Which of 11 gallium-doped crystals that contain aluminium has a substitution energy of −0.434 eV, within 0.100 eV? The substitution energy is calculated with PET-OMat-S in UPET 0.3.1, one candidate at a time. Listed below is the distance to the site's neighbours for each candidate, taken from earlier calculations.

```
candidate   crystal structure                                                                defect  mean distance to neighbours (Å)
Zn2Al3InO8                 Cm                                            Ga-doped, cell of 28 atoms                           1.9372
ScAl2InS6                  R3                                            Ga-doped, cell of 40 atoms                           2.5120
Al2PN                    P3m1  Ga-doped, −0.5% biaxial strain in the (0001) plane, cell of 36 atoms                           2.1348
TiAlRu2               Heusler                                            Ga-doped, cell of 32 atoms                           2.6470
Al5W                   P6_322                                            Ga-doped, cell of 36 atoms                           2.7962
Al3CoNi2                P-3m1                                            Ga-doped, cell of 36 atoms                           2.5041
Al2Pt            antifluorite                                            Ga-doped, cell of 24 atoms                           2.6000
SrAlSi                  P-6m2                                            Ga-doped, cell of 24 atoms                           2.4736
Sr2TaAlO6               Fm-3m                                            Ga-doped, cell of 40 atoms                           1.9751
BaMg2Al2                   Cm                                            Ga-doped, cell of 30 atoms                           2.8250
AlNi                CsCl type                                            Ga-doped, cell of 32 atoms                           2.5063
```

Earlier results for gallium-doped crystals that contain aluminium show that those with a larger distance to the site's neighbours mostly have a lower substitution energy. This guides the choice. Starting with Ga-doped Al3CoNi2 gives 0.597 eV. Too high. Turning to a larger distance to the site's neighbours, the next candidate is Ga-doped Al5W (2.7962 Å), which gives 0.333 eV. That is too high, so a crystal with a larger distance to the site's neighbours is next: Ga-doped BaMg2Al2, whose distance to the site's neighbours is 2.8250 Å. It gives −0.431 eV. This crystal is the one sought, matching −0.434 eV. The search ends after three runs.